### Density of states near the Fermi level of Ca (fcc) as a function of share of Ca replaced by Sr

This memo describes a search for the share of Ca replaced by Sr at which Ca (fcc) has a density of states near the Fermi level of 1.415 states/eV per atom, with a tolerance of 0.010 states/eV per atom. The calculations use PBEsol in Quantum ESPRESSO 7.5. Only the following settings can be evaluated: 0, 25, 50, 75 and 100 %.

The search begins at 50 %, which gives 1.298 states/eV per atom.

With the value too low and only one run available, the correct direction is unknown. A run at 100 % gives 1.409 states/eV per atom.

The result agrees with the target of 1.415 states/eV per atom within the tolerance, so no further runs are needed.